### Finding the pressure at which Y3Ni13B2 (P6/mmm) reaches a wanted density

Using VASP with PBEsol, we search for the pressure at which the density of Y3Ni13B2 (P6/mmm) equals 8.04 g/cm³, allowing 0.01 g/cm³. Runs can be performed at 0, 1.5, 3 and 4.5 GPa, but not at any intermediate setting.

Our first run is at 1.5 GPa and gives 7.93 g/cm³. Given that pressure raises the density, we step from a result that is too low to 3 GPa. There we find 8.00 g/cm³.

By a linear estimate the target lies near 3.9 GPa. The nearest setting we can use is 4.5 GPa, which gives 8.06 g/cm³. We close the search with 4.5 GPa as the best setting, at 8.06 g/cm³, though it is outside the tolerance. The target of 8.04 g/cm³ lies between the results for the neighbours 3 GPa and 4.5 GPa, and a straight line between them meets it at about 4.0 GPa.